Among 11 films with (001) faces, we look for one with an ionisation energy of 6.23 eV, within 0.08 eV, calculating each candidate separately with HSE06 in VASP 6.6.1. These calculations start from structures that had already been relaxed with PBEsol. For each candidate, the band gap is already available from earlier calculations.

```
candidate      crystal structure                     film  band gap (eV)
PbSe(001)              rock salt                    9.3 Å           1.17
AgCl(001)                      –   8 Å, Ag at the surface           2.54
SiO2(001)               P4_32_12                    8.8 Å           5.31
HfO2(001)                 rutile                    8.0 Å           4.55
PbTe(001)                      –  10 Å, Pb at the surface           1.22
La2O3(001)                 P-3m1                   18.1 Å           5.34
CaO(001)                       –  14 Å, Ca at the surface           3.97
MnWO4(001)                  P2/c                   10.0 Å           2.66
InS(001)                    Pnnm                    5.9 Å           1.29
HfNb2O6(001)            P4_2/mnm                    4.5 Å           2.99
Sc3In2N5(001)                  –  11 Å, In at the surface           1.10
```

Earlier results for films with (001) faces show that those with a larger band gap mostly have a higher ionisation energy. This guides the choice of candidates.

First in line is CaO(001), with a calculated value of 5.05 eV.

To bring the value up, the search moves to a larger band gap. With 5.34 eV, La2O3(001) is chosen, and it gives 6.41 eV.

A linear estimate from the last two results places the target near a band gap of 5.16 eV. The closest remaining candidate is SiO2(001) (5.31 eV), which yields 9.33 eV.

The rule of thumb did not hold for SiO2(001), whose result lies further from the target. The band gap alone does not decide the outcome, and the search continues. Since the value is too high, we turn to HfO2(001), with a smaller band gap of 4.55 eV. The result is 6.27 eV.

The result is close enough to 6.23 eV, so this crystal is the one the search was looking for.